## Finding the biaxial strain in the (0001) plane that gives Ag5As (R32) its desired density of states at the Fermi level

The aim here is to find the biaxial strain in the (0001) plane at which Ag5As (R32) attains a density of states at the Fermi level of 0.21 states/eV per atom, to within 0.01 states/eV per atom. The answer comes from calculations with PBEsol, run in Quantum ESPRESSO 7.5. Within this study, a crystal can be computed at -1.6, -0.8, 0, +0.8 and +1.6 % only.

Starting at 0 % gives a value of 0.26 states/eV per atom. Because the value is above the target and its trend is not yet known, the next run is placed at +0.8 %. It gives 0.23 states/eV per atom. A straight line through the last two runs reaches the target at about +1.33 %. The nearest available setting is +1.6 %, which gives 0.21 states/eV per atom. That is close enough to the target of 0.21 states/eV per atom, so the search stops after three runs.

The runs described above are gathered here in a single table, arranged in the order of their execution.

| strain (%) | DOS at the Fermi level (states/eV per atom) |
|---|---|
| 0 | 0.26 |
| 0.8 | 0.23 |
| 1.6 | 0.21 |